### Search for the biaxial strain in the (001) plane that gives Zn5Te4Se (Imm2) the wanted mean nearest-neighbour distance

At which biaxial strain in the (001) plane does the mean nearest-neighbour distance of Zn5Te4Se (Imm2) reach 2.588 Å, within 0.001 Å? This was determined with r2SCAN calculations in VASP. Runs are restricted to 0, +0.75, +1.5 and +2.25 %.

The search begins at 0 %, where the result is 2.573 Å. So far the result is too low, and stretching a crystal usually moves its atoms apart. The search therefore moves to +0.75 %, where the value is 2.578 Å. Joining the last two runs by a straight line gives an estimate of about +2.25 %, and the closest setting that can be used, +2.25 %, gives 2.588 Å. That is close enough to 2.588 Å, and the search concludes after three runs.